Which of 9 point defects in crystals that contain cadmium has a maximum gap near the Fermi level of 0.705 eV, within 0.050 eV? I calculate the maximum gap near the Fermi level candidate by candidate with LDA in the unnamed plane-wave code. Earlier calculations give the following distance to the site's neighbours for the candidates.

```
candidate,crystal structure,defect,mean distance to neighbours (Å)
ScInCdO4,R3m,"Zr-doped, cell of 28 atoms",2.1611
ZnCdSe2,P3m1,"S-doped, cell of 36 atoms",2.3977
Be2Cd2HgTe5,R3m,"As-doped, cell of 30 atoms",2.5169
Mg5CdTe6,C2,"Sb-doped, cell of 36 atoms",3.0129
Mg6CdO7,R-3m,4.76% Cl,2.3613
Zn5CdO6,P3m1,20% Mg,1.9533
Mg2ZnCd2HgTe6,C2,25% In,2.8650
Cd2SnO4,Pbam,"Al-doped, cell of 28 atoms",1.9405
Zn3BeCd4Te8,Pm,"Ga-doped, cell of 32 atoms",2.7272
```

Among point defects in crystals that contain cadmium, a larger distance to the site's neighbours has mostly gone with a smaller maximum gap near the Fermi level in earlier results. I let this guide my choice.

Run 1: Sb-doped Mg5CdTe6, with a maximum gap near the Fermi level of 0.359 eV. Too low. The next candidate has a smaller distance to the site's neighbours: Mg2ZnCd2HgTe6 with 25% In (2.8650 Å). The result is 0.681 eV. This is the crystal sought. The search is complete.